Reaching a chosen density in CsZnBP2O8 (P-1) by adjusting share of P replaced by As

At which share of P replaced by As does the density of CsZnBP2O8 (P-1) reach 3.88 g/cm³, within 0.03 g/cm³? To answer this, calculations with LDA in VASP are run at several settings. The calculations, however, can only be carried out at 0, 25, 50, 75 and 100 %, and at no other settings.

At 50 %, the initial run gives a value of 4.01 g/cm³.

So far the value is above the target. To learn which way to go, we make a second run at 25 %, and it returns 3.88 g/cm³.

This meets the target of 3.88 g/cm³ within the tolerance, and so the search is finished.